Setting the lattice parameter c of AlN (wurtzite) by varying the share of Al replaced by In

We determine the share of Al replaced by In at which AlN (wurtzite) has a lattice parameter c of 5.564 Å. The tolerance is 0.040 Å. Calculations use r2SCAN as implemented in the unnamed code. Calculations are available only at 0, 25, 50, 75 and 100 %.

At 0 %, the first calculation yields 4.979 Å. The first run used a setting at one end of the range and gave a value that is too low. Only settings on one side remain. The next run therefore uses 50 %, which gives 5.366 Å. Fitting a straight line to the last two points gives roughly 76 %. The nearest setting we can use is 75 %. It returns 5.568 Å. The search is complete after three runs, as this result lies within the tolerance.